## Tuning the mean nearest-neighbour distance of Cs2Pb2Br3Cl3 (P-4m2) through the pressure

The target for Cs2Pb2Br3Cl3 (P-4m2) is a mean nearest-neighbour distance of 3.029 Å, within 0.007 Å. The setting to find is the pressure, and PBEsol calculations in the unnamed plane-wave code are used for it. The choice is limited to 0, 1, 2 and 4 GPa. Settings in between can't be run.

At 0 GPa, the result is 3.087 Å. We are too high at the moment. Since pressure usually brings the atoms closer together, 1 GPa is the sensible next step. It comes out at 3.047 Å. That was the right way, though not far enough. A run further on, at 2 GPa, gives 3.013 Å. No available setting hits 3.029 Å. It lies between the results of the neighbouring settings 1 GPa and 2 GPa, and both miss the tolerance. Closest is 2 GPa at 3.013 Å. By linear interpolation, the target would be reached at about 1.5 GPa.